The task is to find the pressure at which NiPtSi2 (Pmc2_1) has a minimum optical phonon frequency of 80.61 cm⁻¹, within 0.90 cm⁻¹, using PET-OMAD-S in UPET 0.3.1. The choice is limited to 0, 5, 10 and 15 GPa, since runs are possible only there.

At 0 GPa, the first run gives 74.52 cm⁻¹. Too low at the end of the range: the first run leaves only one side to search. Running 5 GPa next gives 80.83 cm⁻¹. That is close enough to 80.61 cm⁻¹. The search needed two runs in all.